The question is at which pressure the minimum direct gap of Cd3Te2Se (Imm2) reaches 2.207 eV, within 0.020 eV. It is answered by PBEsol0 calculations in VASP 6.6.1. The crystal structures had been relaxed with PBEsol before these calculations. Only the settings 0, 2, 4 and 8 GPa can be used for the runs.

First, 0 GPa is tried. This gives 2.003 eV. Too low a value was returned by the first run, made at an extreme setting. This left settings on a single side, of which 4 GPa was taken next. It gave 2.216 eV. The target of 2.207 eV is reached within the tolerance. No further settings were tried. By interpolation between runs, the exact value of 2.207 eV corresponds to about 3.83 GPa.